This search goes through 11 crystals that contain arsenic to find one with an effective hole mass of 0.072 mₑ, within 0.008 mₑ. Candidates are calculated one by one with r2SCAN, using GPAW. All structures had first been relaxed with PBE. The properties were then calculated with another method.

Before choosing, we collect what is already known. Earlier calculations provide the band gap for each candidate:

| candidate | structure | band gap (eV) |
|---|---|---|
| Al3Sb2As | P3m1 | 0.76 |
| Al4Sb2AsP | Pm | 1.00 |
| Ga3In3As4P2 | C222 | 0.39 |
| Al3In3As4P2 | C222 | 1.29 |
| Al2GaAs2P | I-4m2 | 1.75 |
| Al6As5P | P31m | 2.14 |
| Al2GaSb2As | P3m1 | 0.47 |
| Al3AsP2 | P3m1 | 1.71 |
| AlGaSbAs | Cm | 0.76 |
| Al4AsP3 | Cm | 1.83 |
| Al4Sb2AsP | Fmm2 | 1.16 |

For crystals that contain arsenic, earlier results give a useful rule: when the band gap is larger, the effective hole mass is mostly larger too. The choice below follows this rule.

Starting with Al4AsP3, we obtain 0.336 mₑ. To lower the result, we choose a smaller band gap. The candidate Ga3In3As4P2 (0.39 eV) gives 0.075 mₑ. This result is within the tolerance, so this is the crystal being sought.